This part of the report searches for the share of As replaced by P that gives PdAs2 (C2/c) a maximum zone-centre vibration frequency of 280.3 cm⁻¹, within 9.0 cm⁻¹, based on calculations with LDA in the unnamed plane-wave code. Only the settings 0, 25, 50, 75 and 100 % were available for the runs.

Starting at 75 %, the calculation returns 442.7 cm⁻¹. Because the value is too high and the direction is not yet known, the next run was made at 100 %, and it gives 465.1 cm⁻¹. The previous step went the wrong way, and so the next run at 50 %, on the other side, gives 412.1 cm⁻¹. Since the last change moved the value the right way but not far enough, I went further to 25 %, where the result is 384.2 cm⁻¹. Because the last step was in the right direction but too small, 0 % was tried next, further along, and it gives 276.3 cm⁻¹. As this falls within the allowed deviation from 280.3 cm⁻¹, the search stopped here, having taken five runs in total. From interpolation between the runs, the setting that gives exactly 280.3 cm⁻¹ is about 0.9 %.